## Finding the pressure at which WS2 (R3m) reaches a set density

For WS2 (R3m), the pressure is sought that brings the density to 8.23 g/cm³, within 0.01 g/cm³, using GFN1-xTB calculations in tblite. No setting other than 0, 0.5, 1 and 1.5 GPa can be run.

The first run, at 0 GPa, gives 8.10 g/cm³.

It is known that pressure raises the density. The value so far is too low, so the search continues with 1 GPa, which yields 8.23 g/cm³.

The result lies close enough to 8.23 g/cm³, within the tolerance, and the search is complete.